TcN (Pm-3m): finding the pressure for a given density

Find the pressure that brings the density of TcN (Pm-3m) to 8.741 g/cm³ within 0.007 g/cm³. Calculations use PBEsol in Quantum ESPRESSO. Calculations can only be run at the following settings: 0, 1.5, 3 and 6 GPa.

At 0 GPa the result is 8.726 g/cm³. The value so far is too low. Since pressure raises the density, the next setting to try is 1.5 GPa, which gives 8.762 g/cm³. Between the neighbouring settings 0 GPa and 1.5 GPa the result passes 8.741 g/cm³, but neither comes within the tolerance. The best available is 0 GPa, giving 8.726 g/cm³. Drawing a straight line between the two results, the target would be reached at about 0.6 GPa.